# Which of the crystals of space group Fm-3m that contain fluorine has the wanted band gap

Goal: among 10 crystals of space group Fm-3m that contain fluorine, find one whose band gap is 4.6 eV within 0.2 eV. Method: LDA calculations in VASP, one candidate after another.

Each candidate's mean nearest-neighbour distance is known from earlier calculations. The values are:

| candidate | mean nearest-neighbour distance (Å) |
|---|---|
| Cs2RbBiF6 | 2.49 |
| Cs2InBiF6 | 2.48 |
| CsInF3 | 2.35 |
| Cs2RbYF6 | 2.41 |
| CsTlF3 | 2.42 |
| Cs2KYF6 | 2.39 |
| K2SiF6 | 1.93 |
| Cs2NaScF6 | 2.24 |
| Cs2NaYF6 | 2.35 |
| Cs2TlBiF6 | 2.49 |

Among crystals of space group Fm-3m that contain fluorine, a larger mean nearest-neighbour distance mostly goes with a smaller band gap, as earlier results show. We use this to choose among the candidates.

First, Cs2RbYF6 is calculated. The result is a band gap of 6.3 eV. Too high. Following the rule of thumb, we pick Cs2RbBiF6, with a larger mean nearest-neighbour distance of 2.49 Å. The result is 4.5 eV. The result lies within the tolerance around the target, which makes this crystal the answer to the search.